Calculations with r2SCAN in VASP 6.6.1 are used to identify which of 13 films with (110) faces has an ionisation energy of 5.948 eV, to within 0.100 eV. They are done one candidate at a time. The mean nearest-neighbour distance of each candidate is known from earlier calculations and is listed in the following table.

```json
[
  {"candidate": "Zn3SO2(110)", "crystal structure": "Cmc2_1", "film": "5.1 Å", "mean nearest-neighbour distance (Å)": 1.970},
  {"candidate": "Ge2N2O(110)", "crystal structure": "Cmc2_1", "film": "9.8 Å", "mean nearest-neighbour distance (Å)": 1.772},
  {"candidate": "BeSe(110)", "crystal structure": "zinc blende", "film": "3.7 Å", "mean nearest-neighbour distance (Å)": 2.130},
  {"candidate": "SrCaPCl(110)", "crystal structure": "P4/mmm", "film": "15.2 Å", "mean nearest-neighbour distance (Å)": 2.879},
  {"candidate": "AlN(110)", "crystal structure": "zinc blende", "film": "7.8 Å", "mean nearest-neighbour distance (Å)": 1.836},
  {"candidate": "AgInTe2(110)", "crystal structure": "I-42d", "film": "9.1 Å", "mean nearest-neighbour distance (Å)": 2.750},
  {"candidate": "CaSe(110)", "crystal structure": "rock salt", "film": "10.4 Å", "mean nearest-neighbour distance (Å)": 2.902},
  {"candidate": "HfO2(110)", "crystal structure": "I4_1/amd", "film": "7.0 Å", "mean nearest-neighbour distance (Å)": 1.978},
  {"candidate": "BeS(110)", "crystal structure": "zinc blende", "film": "20.7 Å", "mean nearest-neighbour distance (Å)": 2.087},
  {"candidate": "Na3Sb(110)", "crystal structure": "Fm-3m", "film": "8.0 Å", "mean nearest-neighbour distance (Å)": 3.081},
  {"candidate": "PbSe(110)", "crystal structure": "rock salt", "film": "11.0 Å", "mean nearest-neighbour distance (Å)": 2.967},
  {"candidate": "GaAgSe2(110)", "crystal structure": "I-42d", "film": "8.4 Å", "mean nearest-neighbour distance (Å)": 2.426},
  {"candidate": "SrSe(110)", "crystal structure": "rock salt", "film": "13.2 Å", "mean nearest-neighbour distance (Å)": 3.055}
]
```

Earlier results for films with (110) faces show that those with a larger mean nearest-neighbour distance mostly have a lower ionisation energy. This guides the choice of the next candidate. We begin with BeS(110), which gives 6.724 eV. The result exceeds the target. The next candidate therefore has a larger mean nearest-neighbour distance: GaAgSe2(110) (2.426 Å), which gives 5.930 eV. With this value the target of 5.948 eV is met within the tolerance, and this crystal is taken as the one sought.